# Finding the biaxial strain in its plane at which FeBr2 (single layer) reaches a chosen density of states near the Fermi level

Calculations with PBEsol in VASP 6.6.1 are used to find out which biaxial strain in its plane brings the density of states near the Fermi level of FeBr2 (single layer) to 0.89 states/eV per atom, to within 0.01 states/eV per atom. Calculations can only be carried out at the following settings: 0, +1, +2 and +4 %.

The value at 0 %, the first setting tried, is 0.85 states/eV per atom.

Since the first result was too low and it came from the setting at the very end of the range, the search had to move in the only direction left. This led to +1 %, which gave 0.89 states/eV per atom.

Since this lies within the tolerance, no further runs are needed.